# Tuning the mean nearest-neighbour distance of Ge2Sn4Te3Se3 (P2/m) by pressure

Using VASP and PBEsol, a series of runs was performed on Ge2Sn4Te3Se3 (P2/m) to locate the pressure at which its mean nearest-neighbour distance equals 2.87 Å within 0.01 Å. Results can be obtained at 0, 1, 2 and 4 GPa, but not at intermediate or further settings.

Starting at 0 GPa, the calculation returns 2.94 Å. The result up to this point is too high. Given that pressure usually brings the atoms closer together, the setting 1 GPa is taken next, and it gives 2.92 Å. According to a straight line through the last two values, the target should be met at roughly 3.5 GPa. The run at 4 GPa, the nearest setting available, gives 2.87 Å. This value meets the target within the tolerance, and the search is therefore complete.